This section follows a search for the biaxial strain in its plane at which the electron affinity of GaInSeS (single layer) equals 4.20 eV within 0.01 eV, using r2SCAN in VASP 6.6.1. The calculations can only be run at the following settings: -1, -0.5, 0, +0.5 and +1 %.

We start at 0 % and obtain 4.12 eV. We are below the target, and with only one run the way forward is not clear. At +0.5 % the value is 4.19 eV. Since this lies within the tolerance, no further runs are needed. In total the search took two runs.